### Finding a crystal with a given formation energy among crystals of space group I-4

Task: among 12 crystals of space group I-4, find one with a formation energy of -1.1083 eV/atom, within 0.0800 eV/atom. Each candidate is calculated in turn with r2SCAN in VASP. The mean nearest-neighbour distance of every candidate is known from earlier calculations. Here they are.

```
candidate  mean nearest-neighbour distance (Å)
Ca2SiSnP4                                2.430
Be4HgTe5                                 2.491
AlGaCdTe4                                2.666
Ga4SbAs5                                 2.500
W2SiGeO8                                 1.832
Na2GaInS4                                2.427
BPSe4                                    2.093
ScSbO4                                   1.882
AlPS4                                    2.085
Al2HgTe4                                 2.668
NaInW2O8                                 1.895
AlAsS4                                   2.195
```

We choose by mean nearest-neighbour distance. For crystals of space group I-4, a larger mean nearest-neighbour distance has mostly gone with a higher formation energy.

1. The calculation for ScSbO4 comes first. It gives a formation energy of -2.2236 eV/atom.
2. The value is too low. A larger mean nearest-neighbour distance should help, so we try Na2GaInS4 (2.427 Å). It gives -1.1069 eV/atom.

This crystal fits. The search stops here.